BEEF-vdW calculations in VASP are used to find the pressure at which Sc2Ge2O7 (C2/m) has a band gap of 4.65 eV, to within 0.02 eV. The available settings are 0, 3, 6, 9 and 12 GPa, and no runs can be made at other values.

Run 1 at 6 GPa yields 4.54 eV.

Below target. To find the direction, a second run at 3 GPa: 4.41 eV.

Drawing a straight line through the last two results gives about 8.5 GPa. 9 GPa is the nearest setting and yields 4.65 eV.

Result at 9 GPa: 4.65 eV, which meets the target.